The aim is to find the share of P replaced by As at which CaAgP (P-62m) attains a density of 4.9 g/cm³ (tolerance 0.1 g/cm³). Calculations with PET-OMat-S in UPET are used to answer this. Calculations are available only at the following settings: 0, 33.3, 66.7, 83.3 and 100 %.

Starting at 66.7 %, the value obtained is 5.4 g/cm³.

Being too high, the result calls for a second run to establish the direction. At 83.3 %, the value is 5.5 g/cm³.

Reversing direction after the last step, the next calculation is made at 33.3 %, giving 5.2 g/cm³.

Moving further in the same direction, the next run is made at 0 %, with the result 4.9 g/cm³.

The target is thereby reached within the tolerance, which ends the search after a total of four runs.

All runs are summarised in the following table in chronological order.

<table>
<tr><th>share replaced (%)</th><th>density (g/cm³)</th></tr>
<tr><td>66.7</td><td>5.4</td></tr>
<tr><td>83.3</td><td>5.5</td></tr>
<tr><td>33.3</td><td>5.2</td></tr>
<tr><td>0</td><td>4.9</td></tr>
</table>